We look for a crystal with an ionisation energy of 8.431 eV, within 0.200 eV. There are 12 sheets that contain oxygen to choose from. Each candidate is calculated on its own, with PBE in GPAW 26.7.0.

Earlier calculations provide one more number per candidate, the mean nearest-neighbour distance. See the table.

```json
[
  {"candidate": "GeSn3O4", "mean nearest-neighbour distance (Å)": 2.159},
  {"candidate": "SrBi2O4", "mean nearest-neighbour distance (Å)": 2.143},
  {"candidate": "GeO2", "mean nearest-neighbour distance (Å)": 1.803},
  {"candidate": "MgPbO2", "mean nearest-neighbour distance (Å)": 2.103},
  {"candidate": "GeSnO4", "mean nearest-neighbour distance (Å)": 1.980},
  {"candidate": "Pb4S3O", "mean nearest-neighbour distance (Å)": 2.607},
  {"candidate": "VIBrO", "mean nearest-neighbour distance (Å)": 2.152},
  {"candidate": "WMoO4", "mean nearest-neighbour distance (Å)": 2.035},
  {"candidate": "ZrSnO4", "mean nearest-neighbour distance (Å)": 2.110},
  {"candidate": "PtO2", "mean nearest-neighbour distance (Å)": 2.047},
  {"candidate": "Sn2Pb2SO3", "mean nearest-neighbour distance (Å)": 2.223},
  {"candidate": "MgSnO2", "mean nearest-neighbour distance (Å)": 2.065}
]
```

This rule holds for sheets that contain oxygen in earlier results: if the mean nearest-neighbour distance is larger, the ionisation energy is mostly lower. It guides the search. We start with MgSnO2. Its ionisation energy comes out as 5.025 eV. The value is below the target. So the next crystal should have a smaller mean nearest-neighbour distance. GeO2 has 1.803 Å, and it gives 8.399 eV. This is the crystal we were looking for.